Screening crystals that contain selenium for a target band gap

Among 11 crystals that contain selenium, one with a band gap of 0.39 eV, within 0.07 eV, is sought. The band gap is obtained with PBE in GPAW, one candidate per run. Geometries come from a prior relaxation with r2SCAN.

The candidates and their known mean atomic mass are as follows.

<table>
<tr><th>candidate</th><th>structure</th><th>mean atomic mass (u)</th></tr>
<tr><td>Hg5Te3Se2</td><td>Cm</td><td>154</td></tr>
<tr><td>MgZn2Se3</td><td>Imm2</td><td>65</td></tr>
<tr><td>Zn6Se5S</td><td>Cm</td><td>68</td></tr>
<tr><td>MgCd2Te2Se</td><td>Cm</td><td>97</td></tr>
<tr><td>ZrHfTiSe6</td><td>P3m1</td><td>88</td></tr>
<tr><td>ZnIn2TeSe3</td><td>Cm</td><td>94</td></tr>
<tr><td>Pb2TeSe</td><td>P4/mmm</td><td>155</td></tr>
<tr><td>SnPb5Se3S3</td><td>Cm</td><td>124</td></tr>
<tr><td>AlGaCdSe4</td><td>I-4</td><td>75</td></tr>
<tr><td>HgCdSe2</td><td>P4/mmm</td><td>118</td></tr>
<tr><td>Zn5Te4Se</td><td>Imm2</td><td>92</td></tr>
</table>

The candidates are crystals that contain selenium. For such crystals that contain selenium, earlier results link a higher mean atomic mass with a smaller band gap in most cases. The choice relies on this link.

For the first candidate, MgCd2Te2Se, the band gap comes out as 1.05 eV. Above target. Next is SnPb5Se3S3, chosen for its higher mean atomic mass (124 u), with the result 0.36 eV. This crystal is the one that was looked for, and the search ends here.